For TaNbN2 (P-6m2), the pressure is varied until the mean nearest-neighbour distance equals 2.1749 Å within 0.0020 Å. Each run uses PBEsol in VASP. Only the settings 0, 3, 6 and 12 GPa are accessible to the calculations.

The first run, at 0 GPa, gives 2.1936 Å. With the result too high, the search turns to the side indicated by physics: pressure usually brings the atoms closer together. Accordingly, 3 GPa is run next and returns 2.1876 Å. A straight line through the last two runs reaches the target at about 9.4 GPa. The nearest available setting is 12 GPa, which gives 2.1709 Å. The results at 3 GPa and 12 GPa bracket the target. The next run, at 6 GPa, gives 2.1818 Å. Between 6 GPa and 12 GPa there is no further setting, and the target of 2.1749 Å lies between their two results. Neither result is within the tolerance. The best available result is 2.1709 Å for 12 GPa. A straight line through both results crosses 2.1749 Å at about 9.8 GPa.